## Identifying a crystal with a prescribed density among crystals that contain silicon

The goal was to identify which of 12 crystals that contain silicon has a density of 5.012 g/cm³ to within 0.200 g/cm³. For this purpose, the density was calculated with WC in SIESTA, one candidate after another. Each candidate's mean atomic mass was known beforehand and is given in the table below.

| candidate | structure | mean atomic mass (u) |
|---|---|---|
| Y6ZnSiN8 | Pm | 46 |
| Mg8Si3Ge | Pm-3m | 29 |
| SiSn | I-4m2 | 73 |
| SiGe2C | Pmm2 | 46 |
| ZrTaSi2 | R-3m | 82 |
| NaInSi | P4/nmm | 55 |
| PdSi2 | I4/mcm | 54 |
| Si4Sn | Cm | 46 |
| RuSi2 | fluorite | 52 |
| La2NiSiTe6 | P4/mmm | 113 |
| ZrWSiN | R3m | 79 |
| WSi2 | I4/mmm | 80 |

Earlier results for crystals that contain silicon link a higher mean atomic mass to a higher density in most cases, and this tendency served as a guide in choosing among them.

1. The initial calculation, for SiSn, gives 5.627 g/cm³.
2. The value exceeds the target, and we therefore selected PdSi2, whose mean atomic mass of 54 u is lower. Its calculation gives 6.029 g/cm³.
3. The value for PdSi2 departs further from the target, against the expected trend, so the mean atomic mass evidently does not determine the outcome on its own. We nevertheless continued the search. As the value lies above the target, the search continued with Y6ZnSiN8, which has a lower mean atomic mass of 46 u and gives 4.912 g/cm³.

Its value matches the target of 5.012 g/cm³ within the tolerance, so this is the crystal that was sought.